## Which of the films that contain arsenic has the ionisation energy we want?

Which of these 14 films that contain arsenic has an ionisation energy of 4.800 eV, within 0.030 eV? We calculate the ionisation energy for one candidate at a time, using LDA in CP2K. Before these calculations, the crystal structures had been relaxed with a different method, PBE. The table below lists the band gap for each candidate, taken from earlier calculations.

```
candidate,crystal structure,film,band gap (eV)
Ga6Sb3AsP2(10-10),P31m,12.5 Å,0.5
Al4GaAs5(11-20),R3m,8.1 Å,1.1
GaInAs2(010),Cm,10.5 Å,0.6
In3AsP2(11-20),P3m1,4.3 Å,1.7
CdSiAs2(11-20),R3m,8.3 Å,0.3
YZnAsO(100),P4/nmm,7.9 Å,0.9
BAs(110),zinc blende,20.4 Å,0.4
Al3SbAsP(11-20),P3m1,4.1 Å,1.9
In5Sb2As2P(11-20),R3m,8.9 Å,0.7
Ga5As3P2(11-20),R3m,4.0 Å,1.6
GaAlAs2(100),C2,20.3 Å,1.0
In2AsP(110),–,"8 Å, As at the surface",1.0
AlGa5As6(010),Cm,12.2 Å,0.9
Ga5As4P(11-20),R3m,4.0 Å,1.5
```

Here is a helpful pattern from earlier results: among films that contain arsenic, the band gap and the ionisation energy mostly rise together. So we let the band gap guide our choice. First we calculate AlGa5As6(010) and get an ionisation energy of 5.057 eV. To bring the value down, we go to a crystal with a smaller band gap: GaInAs2(010), at 0.6 eV. This gives 4.968 eV. The value is above the target. We move to a smaller band gap and pick Ga6Sb3AsP2(10-10), with 0.5 eV, which gives 4.797 eV. This crystal meets the target of 4.800 eV, so no more candidates need to be checked. In total the search took three runs.